We searched for the share of Ge replaced by Si at which the density of AlGaGeO5 (Pc) equals 3.779 g/cm³ to within 0.030 g/cm³. All runs used MACE-MPA-0 as implemented in MACE 0.3.16. No setting other than 0, 25, 50, 75 and 100 % is accessible to the calculations.

The initial run at 100 % resulted in 3.663 g/cm³. At the end of the range, the first run fell short of the target. This leaves only settings on one side as candidates. We therefore turn to 75 %. It gives 3.794 g/cm³.

This meets the tolerance. In total, the search required two runs. Interpolating between the runs, exactly 3.779 g/cm³ would be reached at about 77.9 %.